In this example, the question is at which share of Si replaced by As the density of states near the Fermi level of NiSi (Pnma) reaches 0.36 states/eV per atom, within 0.01 states/eV per atom. To answer it, we run calculations with PBEsol in VASP 6.6.1. Before you choose, check which settings are available. The calculations exist only for 0, 6.25, 12.5 and 25 %.

Starting at 12.5 %, the result is 0.31 states/eV per atom. Too low so far. One run is not enough to tell the direction, so the next calculation is at 25 %, giving 0.37 states/eV per atom. Since this lies within the tolerance, no further runs are needed. If we interpolate between the runs, the setting for exactly 0.36 states/eV per atom comes out at about 22.92 %.